We look for the pressure at which the mean nearest-neighbour distance of VCo2MoSi2 (P-4m2) reaches 2.359 Å, within 0.001 Å, and answer this with SevenNet-l3i5 calculations in SevenNet. We restrict the search to 0, 1.5, 3, 4.5 and 6 GPa, since the setup allows runs at these settings only.

We start at 0 GPa and get 2.371 Å. The current value is too high, and pressure usually brings the atoms closer together. The next run therefore uses 3 GPa and returns 2.359 Å. That meets the tolerance, and the search for 2.359 Å ends here.